# Dependence of the mean nearest-neighbour distance of Zn2SeS (P3m1) on biaxial strain in the (0001) plane

At which biaxial strain in the (0001) plane does the mean nearest-neighbour distance of Zn2SeS (P3m1) equal 2.398 Å, within 0.001 Å? PBE calculations in GPAW 26.7.0 are used to answer this. Runs are available at -1, 0, +1 and +2 % and at no intermediate or further settings.

At 0 %, the first calculation gives 2.389 Å. So far the result is too low. From physics, stretching a crystal usually moves its atoms apart. Accordingly, +1 % was run next, and it gave 2.397 Å. Since this is close enough to 2.398 Å, the search is complete.